Which share of Si replaced by Al gives Si5Sn (Imm2) the distance to the site's neighbours I want

Goal: a distance to the site's neighbours of 2.443 Å for Si5Sn (Imm2), within 0.003 Å, by adjusting the share of Si replaced by Al. Calculations: PBEsol, VASP. I have 0, 4, 10 and 20 % to choose from when setting up runs, and nothing in between.

I started at 20 %, which gives 2.480 Å. Since the starting setting was already an extreme one and the result was too high, I could only move in one direction. The next run, with 4 %, gives 2.438 Å. Between 4 % and 20 % lies the target, so 10 % is next: 2.445 Å. 10 % gives 2.445 Å, close enough to 2.443 Å. Done after three runs.